Crystals of two elements: looking for a chosen maximum zone-centre phonon frequency without LO shift

The aim is a crystal with a maximum zone-centre phonon frequency without LO shift of 827.9 cm⁻¹, within 20.0 cm⁻¹, chosen from 13 crystals of two elements. Candidates are calculated one by one with SOGGA in VASP.

From earlier calculations I already know the volume per atom of each candidate:

| candidate | structure | volume per atom (Å³) |
|---|---|---|
| V3W | Fm-3m | 13.6 |
| Ta3W | Fm-3m | 17.0 |
| TaNb3 | Fm-3m | 17.4 |
| YN | rock salt | 14.2 |
| PtPb2 | fluorite | 24.8 |
| WMo3 | Fm-3m | 15.4 |
| NbN | WC type | 10.6 |
| InAs | zinc blende | 27.9 |
| PdSn | NiAs type | 19.5 |
| In2Pt | antifluorite | 21.3 |
| GeO2 | rutile | 9.4 |
| CoNi3 | Cu3Au type | 10.3 |
| ZnSe | zinc blende | 22.2 |

Within crystals of two elements, earlier results point to a trend: the volume per atom and the maximum zone-centre phonon frequency without LO shift mostly move in opposite directions. I choose the next candidate with this in mind. I start with CoNi3, whose maximum zone-centre phonon frequency without LO shift comes out at 297.0 cm⁻¹. That is too low, so I turn to a crystal with a smaller volume per atom: GeO2, at 9.4 Å³. It gives 822.2 cm⁻¹. That is within the tolerance, so this is the crystal I was looking for.